Share of N replaced by C as a control on the lattice parameter a of TiNbN2 (P4/mmm)

The aim here is to find the share of N replaced by C at which TiNbN2 (P4/mmm) attains a lattice parameter a of 3.0823 Å, to within 0.0030 Å. The lattice parameter a is computed with LDA in VASP. It should be kept in mind that the calculations were restricted to 0, 25, 50, 75 and 100 %.

Starting at 50 %, the result is 3.0524 Å.

This is too low, and a single run does not show which way to go, so a second run is made at 100 %. It gives 3.0844 Å.

That result is close enough to the target, so no further runs are needed. In total the search took two runs.

Between the calculated points, exactly 3.0823 Å corresponds to roughly 96.7 %.